The task is to locate the share of N replaced by C for which the lattice parameter a of YSc3Al2N6 (Cm) equals 11.4863 Å, with a tolerance of 0.0100 Å. All runs use PBEsol in VASP. Because the runs were restricted to 0, 5.56, 8.33 and 16.67 %, intermediate settings are not considered here.

Starting at 16.67 %, the calculation returns 11.7370 Å. Because the opening run at the extreme end of the range already produced a value above the target, the search could move in one direction only. At 8.33 % the result was 11.6604 Å. The last step moved in the right direction but not far enough. A run further on, at 5.56 %, gives 11.6157 Å. The direction of the last step was correct, but the target was not reached. Continuing to 0 % gives 11.4888 Å. That value is acceptable, and the search is complete.